At which pressure does the density of CaZrI2O2 (P4mm) reach 5.586 g/cm³, within 0.010 g/cm³? Calculations with LDA in CP2K 2026.2 answer this. Runs can only be done at 0, 0.5, 1 and 2 GPa.

The first setting is 2 GPa, and it gives 5.707 g/cm³.

So far the result is too high. It is known that pressure raises the density. This points to 1 GPa as the next setting, which gives 5.589 g/cm³.

That meets the target within the tolerance, so the search finishes with two runs.